Which of 11 sheets that contain oxygen has an effective electron mass of 0.318 mₑ, within 0.030 mₑ? To find out, the effective electron mass was calculated for one candidate after another with PBE+D3(BJ) in VASP 6.6.1.

Values of the minimum direct gap from earlier calculations are available for all the candidates and are listed in the table.

```
candidate          form  minimum direct gap (eV)
ZnSn7O8        2 layers                      1.4
GaInO2     single layer                      1.5
Si3As2O9       2 layers                      5.2
Ti2CO2         3 layers                      0.9
NiO2           2 layers                      1.3
MgH2O2         3 layers                      3.4
InClO          2 layers                      2.7
ZnSn3O4    single layer                      2.6
Hg3B2O6    single layer                      3.4
Tl2O       single layer                      1.0
Bi2S2O     single layer                      1.0
```

Previous results indicate that, for sheets that contain oxygen, those with a larger minimum direct gap tend to have a larger effective electron mass as well. I used this to select the candidates.

The first candidate is ZnSn3O4, and its effective electron mass comes out as 0.781 mₑ.

As this is too high, a crystal with a smaller minimum direct gap was needed, and GaInO2, at 1.5 eV, gives 0.333 mₑ.

This lies close enough to the target of 0.318 mₑ, so the search ended with this crystal after two runs.